We have 11 crystals of space group P-6m2 that contain sulfur. We want one whose formation energy is -0.42 eV/atom, give or take 0.03 eV/atom. The formation energy comes from rVV10 calculations in the unnamed code, one crystal after another. The table lists the volume per atom for each candidate. These values come from earlier calculations.

```
candidate	volume per atom (Å³)
BePbS2	25.25
CdPbS2	31.88
NbWMo2S8	18.90
ZnPbS2	28.30
GaTlSeS	27.16
NbWS4	19.30
BeHgS2	20.16
HgPbS2	33.00
MgCdS2	26.95
WMo3S8	18.55
CrWS4	17.70
```

Among crystals of space group P-6m2 that contain sulfur, earlier results link volume per atom and formation energy: those with a larger volume per atom mostly have a higher formation energy. This helps us pick.

For NbWMo2S8, the first candidate, the formation energy is -0.99 eV/atom. Below the target. Next candidate: ZnPbS2, with a larger volume per atom of 28.30 Å³. Result: -0.53 eV/atom. From a straight line through the two most recent points, a volume per atom of about 30.55 Å³ is expected to meet the target. Among those left, CdPbS2 (31.88 Å³) is nearest, and its result is -0.41 eV/atom. The result is within the tolerance of the target. We have found the crystal.